This search seeks the biaxial strain in the (001) plane for which the density of Zr2SiGeS2 (P-4m2) equals 5.56 g/cm³ within 0.01 g/cm³. All runs are PBEsol calculations in Quantum ESPRESSO. Only the settings -1.6, -0.8, 0, +0.8 and +1.6 % are available for calculation.

The search starts at 0 %, which gives 5.69 g/cm³. The last result was too high. The relevant physical fact is that stretching a crystal usually lowers its density. Accordingly, +0.8 % was chosen next. This run gave 5.63 g/cm³. The last two runs, joined by a straight line, point to about +1.73 %. The closest available setting, +1.6 %, gives 5.56 g/cm³. This is within the tolerance. The search is complete.